Finding a crystal with a specified formation energy among crystals that contain chromium

We ask which of 9 crystals that contain chromium has a formation energy of -1.8158 eV/atom, within 0.0500 eV/atom. We compute the formation energy for one candidate at a time with PBE in VASP.

The table gives the mean nearest-neighbour distance of the candidates, taken from earlier calculations.

```
candidate   structure  mean nearest-neighbour distance (Å)
Cr3FeSi4           R3                                2.306
CsCrP2Se7          C2                                2.396
Cr3Co2O5         R-3m                                2.096
HfTi2Cr2N5        R3m                                2.115
CrAg6SiO8          R3                                1.855
HfCrN2          P-3m1                                2.176
CrWO6            P4mm                                1.732
CrMoC2         P4/mmm                                2.117
Na2CrCoO4       P-3m1                                2.086
```

Among crystals that contain chromium, those with a larger mean nearest-neighbour distance mostly have a higher formation energy, according to earlier results. The search uses this trend. CrAg6SiO8 is calculated first. The result is -1.0094 eV/atom. Since the value is above the target, we try CrWO6, with a smaller mean nearest-neighbour distance of 1.732 Å. This gives -1.7845 eV/atom. The search is complete after two runs, as this crystal meets the target within the tolerance.